The question for CoSn (P6/mmm) is at which share of Co replaced by Ir its density reaches 8.824 g/cm³, within 0.200 g/cm³. We answer it with r2SCAN calculations in the unnamed code. The settings available for runs are 0, 33.3, 66.7 and 100 %, and only those.

First up is 66.7 %, giving 11.765 g/cm³. That is too high, and one run does not show which way to move, so the second run goes at 0 %. It gives 8.880 g/cm³. That is inside the tolerance, so the search stops here after two runs.